Search across 14 films that contain indium. Target electron affinity: 4.78 eV ± 0.08 eV. Each candidate is run with PBEsol in GPAW 26.7.0.

For each candidate, band gap is already known from earlier calculations:

| candidate | crystal structure | film | band gap (eV) |
|---|---|---|---|
| InS(001) | Pnnm | 5.9 Å | 0.737 |
| AlIn4SbP4(100) | I-4 | 14.0 Å | 0.876 |
| InAlN2(110) | I-42d | 5.0 Å | 0.718 |
| GaInBi2(11-20) | P3m1 | 9.2 Å | 0.524 |
| Al3InBi3As(010) | Cm | 8.9 Å | 0.611 |
| Al2Ga2InAs5(11-20) | R3m | 4.1 Å | 1.663 |
| RbInS2(110) | I-42d | 5.2 Å | 2.690 |
| Sc2InN3(110) | I4/mmm | 6.8 Å | 1.305 |
| In4SbAsP2(010) | Cm | 6.4 Å | 0.354 |
| AlIn2As3(100) | I-4m2 | 6.3 Å | 0.231 |
| AlInBiP(11-20) | R3m | 4.3 Å | 1.446 |
| AlIn2Sb2P(010) | Cm | 4.4 Å | 1.450 |
| Al2InAsP2(100) | Imm2 | 6.0 Å | 0.437 |
| GaInSb2(11-20) | R3m | 4.5 Å | 1.020 |

Guide for the selection: in earlier results for films that contain indium, band gaps and electron affinities mostly move in opposite directions.

Starting point RbInS2(110), result 2.22 eV. Result too low. Next candidate GaInBi2(11-20), band gap 0.524 eV, smaller than before. Result 3.87 eV. The result is below target, so AlIn2As3(100), with a smaller band gap of 0.231 eV, is next. It gives 4.78 eV. This crystal is the one the search was looking for.